The aim was to identify which of 12 single layers had a minimum direct gap of 4.71 eV within 0.03 eV. Candidates were calculated one after the other with optB86b-vdW in VASP 6.6.1.

The following table lists the candidates together with their mean nearest-neighbour distance, taken from earlier calculations.

| candidate | mean nearest-neighbour distance (Å) |
|---|---|
| GeSe | 2.5468 |
| SnS | 2.5808 |
| Sc2Te2Se | 2.8274 |
| SiSeS | 2.3845 |
| SbAsTeSe2 | 2.7893 |
| BN | 1.4497 |
| SnSeS | 2.6454 |
| InSe | 2.6650 |
| SnTe | 2.9178 |
| SnSe | 2.7238 |
| BiSbSe3 | 2.8721 |
| ScSbTeSe2 | 2.7756 |

Candidates were chosen according to earlier findings for single layers, in which a larger mean nearest-neighbour distance mostly accompanied a smaller minimum direct gap.

The calculation for SbAsTeSe2, the first candidate, yielded 0.92 eV. The result fell short of the target, so a candidate with a smaller mean nearest-neighbour distance was calculated next. For BN, with 1.4497 Å, the result was 4.69 eV. This value fell within the tolerance, so the crystal was accepted and the search was concluded.